Finding the strain along [110] under uniaxial stress that gives TiNbN2 (P4/mmm) a chosen Fermi velocity

The task here is to find the strain along [110] under uniaxial stress that brings the Fermi velocity of TiNbN2 (P4/mmm) to 7.965 ×10⁵ m/s, with a tolerance of 0.007 ×10⁵ m/s. The answer comes from calculations with PBE using GPAW. Calculations are available only at the following settings: -1, -0.5, 0, +0.5 and +1 %.

Our starting point is 0 %, which gives 8.082 ×10⁵ m/s. This is too high, and a single run does not show which way to go. So a second run is made at +0.5 %. It gives 8.035 ×10⁵ m/s.

Taking the last two runs and joining them with a straight line, we expect the target at roughly +1.24 %. The closest available setting, +1 %, gives 7.968 ×10⁵ m/s. The search therefore ends after three runs, since the result is within the tolerance.